The question is which biaxial strain in the (100) plane brings the mean nearest-neighbour distance of TiPtSi2 (Pmn2_1) to 2.5633 Å within 0.0030 Å. It is answered by runs with PBE in VASP. Runs are possible only at -3, -2, -1 and 0 %.

The search begins at -1 %, which gives 2.5518 Å. So far the value is too low. It is known that stretching a crystal usually moves its atoms apart. This points to 0 % as the next setting. The result is 2.5631 Å. This lies within the tolerance. The search ends after two runs.